Protocol: the biaxial strain in the (001) plane needed for a target minimum optical phonon frequency of CaF2 (fluorite)

Aim: the biaxial strain in the (001) plane that brings the minimum optical phonon frequency of CaF2 (fluorite) to 199.0 cm⁻¹, within 2.0 cm⁻¹. Method: SevenNet-0+D3(BJ) in SevenNet. The protocol allows runs at 0, +1.5, +3 and +4.5 % and at no other settings.

I start at 0 %. The result is 215.0 cm⁻¹. +3 % is my second choice: the first run sat at one end of the available settings and returned a value that was too high, so the remaining options all lie on one side. The run with +3 % gives 192.6 cm⁻¹. I estimate the target at about +2.1 % with a straight line through the previous two runs. Running at +1.5 %, the nearest setting, I obtain 199.9 cm⁻¹. This is within the tolerance, so I stop here.